This entry tracks the search for the pressure that brings the density of SiGe5 (I-4m2) to 5.065 g/cm³, within 0.010 g/cm³, using PET-OMAD-S calculations in UPET. The available runs cover 0, 1.5, 3 and 4.5 GPa, and nothing in between or beyond.

The first run, at 0 GPa, gives 4.870 g/cm³. The value so far is too low. Since pressure raises the density, the next setting to try is 3 GPa, which gives 5.071 g/cm³. This is close enough to the target of 5.065 g/cm³, and the search ends after two runs. For exactly 5.065 g/cm³, interpolation between the runs suggests about 2.91 GPa.